# Which biaxial strain in the (0001) plane gives NaAlO2 (R-3m) the right birefringence

The question here is at which biaxial strain in the (0001) plane the birefringence of NaAlO2 (R-3m) reaches -0.0718, within 0.0020. We'll answer it with PBE calculations in VASP. The runs are limited to -2.4, -1.2, +1.2 and +2.4 %, with nothing in between.

At +2.4 %, the result is -0.0869.

Too low on the first try, and that was at the end of the range, so there is nothing further in that direction. We go to −1.2 %, which comes out at -0.0556.

A straight line through the last two runs hits the target at about +0.7 %. The nearest setting we can use is +1.2 %, which gives -0.0727.

This result meets the target within the tolerance, and with three runs made, we're finished.